Tuning the strain normal to the plane of V3WTe7Se (Pm) by biaxial strain in the (001) plane

Runs with r2SCAN+rVV10 in VASP determine at which biaxial strain in the (001) plane the strain normal to the plane of V3WTe7Se (Pm) comes to 0.728 %, within 0.070 %. Calculations can be run at -1, -0.5, +0.5 and +1 % only.

First run at +1 %: -0.643 %.

The value so far is too low. Since a crystal that is stretched in a plane usually gets thinner across it, the next run uses +0.5 %, which gives -0.315 %.

A linear estimate through the last two results gives about -1.09 %. Nearest available is -1 %: 0.753 %.

The result is within the tolerance, and the search stops.

Each run described above appears in the following table, in chronological order.

| strain (%) | normal strain (%) |
|---|---|
| 1 | -0.643 |
| 0.5 | -0.315 |
| -1 | 0.753 |